### Exercise: setting the minimum direct gap of SiC (zinc blende) by changing the biaxial strain in the (111) plane

In this exercise, we look for the biaxial strain in the (111) plane at which SiC (zinc blende) has a minimum direct gap of 4.360 eV, to within 0.010 eV. The calculations use PBEsol in Quantum ESPRESSO. The available runs cover 0, +1, +2 and +3 %, and no other settings.

Starting at +3 %, we obtain 4.161 eV. Our first run sat at the end of the range of settings, and its value came out too low. Only settings on one side remain, so we try +2 % next, which gives 4.265 eV. A linear estimate based on the last two runs points to about +1.1 %. We take the nearest available setting, +1 %, which gives 4.364 eV. We are within the tolerance now, so the search stops here after three runs.